For ZnPbTe2 (single layer), which biaxial strain in its plane gives a maximum zone-centre phonon frequency without LO shift of 193.5 cm⁻¹, within 0.5 cm⁻¹? Each run is a PBE calculation in VASP. Runs can be made only at -0.5, 0, +0.5 and +1 %. Settings in between cannot be run.

A first calculation at -0.5 % yields 200.5 cm⁻¹. A value that is too high at an end setting leaves one direction open. The search takes that direction. 0 % gives 197.1 cm⁻¹. Draw a straight line through the last two results. It meets the target at roughly +0.53 %. Next run: +0.5 %, giving 193.3 cm⁻¹. The tolerance is met. The search stops here.